## A target ionisation energy among films that contain scandium

The task is to find a crystal with an ionisation energy of 8.631 eV, within 0.200 eV, among 10 films that contain scandium. Each candidate is calculated separately with HSE06 in the unnamed code. The band gap of each candidate has been calculated before. The table that follows reports these results.

| candidate | crystal structure | film | band gap (eV) |
|---|---|---|---|
| ScInSe2(11-20) | R3m | 5.7 Å | 1.64 |
| ScHfTaO6(100) | P4_2nm | 4.8 Å | 5.62 |
| CuScO2(11-20) | R-3m | 8.0 Å | 3.49 |
| ScInS2(11-20) | P6_3/mmc | 7.3 Å | 2.07 |
| ScTaO4(110) | P2/c | 11.0 Å | 4.91 |
| Sc6TeO12(11-20) | R-3 | 9.2 Å | 4.66 |
| ScVO4(101) | I4_1/a | 4.4 Å | 4.90 |
| ScZrTaO6(100) | P4_2nm | 7.2 Å | 5.05 |
| Sr2ScBiO6(11-20) | R-3 | 8.7 Å | 2.76 |
| Sc2TeS2(010) | Immm | 10.1 Å | 2.12 |

For films that contain scandium, previous results link the two properties. A larger band gap usually comes with a higher ionisation energy. This guides the choice.

1. Starting with ScInSe2(11-20), we obtain 5.092 eV.
2. This is too low, so a crystal with a larger band gap comes next. It is ScZrTaO6(100), with a band gap of 5.05 eV, and it gives 8.692 eV.

This lies within the tolerance. This crystal is the one that was sought.